The maximum zone-centre phonon frequency without LO shift is calculated with r2SCAN in VASP 6.6.1 for one candidate at a time, until one of 10 crystals that contain copper gives 163.19 cm⁻¹ within 8.00 cm⁻¹.

The mean nearest-neighbour distance of each candidate is known from earlier calculations and is listed below.

| candidate | mean nearest-neighbour distance (Å) |
|---|---|
| Li2CuSb (F-43m) | 2.7304 |
| Mg2Cu (antifluorite) | 2.6977 |
| Al2Cu (I4/mcm) | 2.5040 |
| TiAlCu2 (P4/mmm) | 2.5742 |
| CdCuAgSiSe4 (I-4) | 2.4039 |
| Cu3AsSe3S (R3m) | 2.3174 |
| CaCuP (P6_3/mmc) | 2.5600 |
| CdCu (Fd-3m) | 2.7490 |
| La2CuAg (P4/mmm) | 3.1905 |
| NbCu (CsCl type) | 2.6923 |

The choice is guided by a trend seen in earlier results for crystals that contain copper: as the mean nearest-neighbour distance rises, the maximum zone-centre phonon frequency without LO shift mostly falls. The search starts with CaCuP, for which 299.05 cm⁻¹ is obtained. Too high. A larger mean nearest-neighbour distance is chosen next, that of Li2CuSb (2.7304 Å), which yields 360.09 cm⁻¹. Li2CuSb does not follow the rule of thumb, as its result moved away from the target. The mean nearest-neighbour distance thus does not account for everything, and the search is continued. Since the value is too high, La2CuAg is calculated next for its larger mean nearest-neighbour distance of 3.1905 Å. The result is 113.86 cm⁻¹. The result is too low. CdCu, whose mean nearest-neighbour distance is smaller at 2.7490 Å, follows and gives 166.38 cm⁻¹. The search among the crystals ends here, since this one fulfils the condition.